This part searches for a value of the strain along [0001] under uniaxial stress that brings the density of Si3Ge3N8 (R3) to 4.72 g/cm³. Results within 0.01 g/cm³ count as a match. The method is r2SCAN, and the program is VASP 6.6.1. We were limited to runs at -3, -1.5, 0, +1.5 and +3 %.

At +3 %, the first run gives 4.64 g/cm³. So far the result is too low. Since stretching a crystal usually lowers its density, the next setting should be 0 %. The run with 0 % gives 4.72 g/cm³. With 4.72 g/cm³, the run at 0 % is close enough to 4.72 g/cm³. This took two runs.